## Which crystal to pick among crystals that contain sodium for a target minimum direct gap

Among 14 crystals that contain sodium, the task is to find one with a minimum direct gap of 0.84 eV, within 0.20 eV. Candidates were run with PBE in GPAW 26.7.0, one by one. Be aware that the structures were not relaxed with the same method. The relaxation was done earlier with r2SCAN. The table below gives the mean atomic mass of each candidate, which is known beforehand.

\begin{tabular}{lrr}
\hline
candidate & structure & mean atomic mass (u) \\
\hline
NaLaZr2O6 & Fm-3m & 44 \\
Na3ScF6 & P2\_1/c & 23 \\
NaH & rock salt & 12 \\
NaBiTe2 & Fdd2 & 122 \\
NaBiTe2 & I4\_1/amd & 122 \\
Na2PdC2 & P-3m1 & 35 \\
NaBrO3 & R3m & 30 \\
NaLaZr2O6 & P4/mmm & 44 \\
NaCu2Br3 & Cmcm & 65 \\
NaIO4 & I4\_1/a & 36 \\
Na3SbS4 & I-43m & 40 \\
NaBiTe2 & R-3m & 122 \\
Na2HgI4 & I-4 & 108 \\
NaSb3H2O9 & P-1 & 36 \\
\hline
\end{tabular}

For crystals that contain sodium, previous calculations suggest a simple rule: where the mean atomic mass is higher, the minimum direct gap is mostly smaller. The next candidate is picked accordingly.

The first candidate is NaLaZr2O6 (Fm-3m), whose minimum direct gap comes out at 2.62 eV.

Above the target, so the search turns to a higher mean atomic mass. For Na2HgI4, with a mean atomic mass of 108 u, the result is 2.34 eV.

The result lies above the target. We therefore moved to a higher mean atomic mass and tried NaBiTe2 (Fdd2) (122 u), which gives 0.98 eV.

That settles it. This crystal is the one looked for, after three runs in total.